At which strain along [110] under uniaxial stress does SiO2 (rutile) attain an isotopically pure lattice thermal conductivity at 300 K of 90.49 W/(m K), within a tolerance of 2.00 W/(m K)? Calculations with PBEsol in VASP are used to answer this. The set of admissible settings is restricted to -3.6, -2.4, -1.2 and 0 %.

An initial calculation at 0 % yields 85.40 W/(m K).

At the extreme setting used first, the computed value is too low. The remaining settings lie on a single side, and −2.4 % is taken next. It gives 100.13 W/(m K).

A straight line through the last two runs reaches the target at about −0.8 %. The nearest available setting is −1.2 %, which gives 94.30 W/(m K).

The target of 90.49 W/(m K) lies between the results for −1.2 % and 0 %, which are neighbouring settings, but neither result is within the tolerance. The closer of the two is −1.2 %, with 94.30 W/(m K). Linear interpolation between the two results places the target at about −0.7 %.